Using VASP with r2SCAN, we searched for the biaxial strain in the (001) plane that brought the volume per atom of Nb5Ge3 (I4/mcm) to 17.218 Å³, within a tolerance of 0.040 Å³. Only the settings -2, -1, 0, +1 and +2 % were available for the calculations.

At 0 %, the initial run resulted in 16.774 Å³.

Because stretching a crystal usually gives it more volume and the last result was too low, the search proceeded to +2 %. This run gave 17.193 Å³.

The result was accordingly accepted as matching the target of 17.218 Å³, and the search was stopped.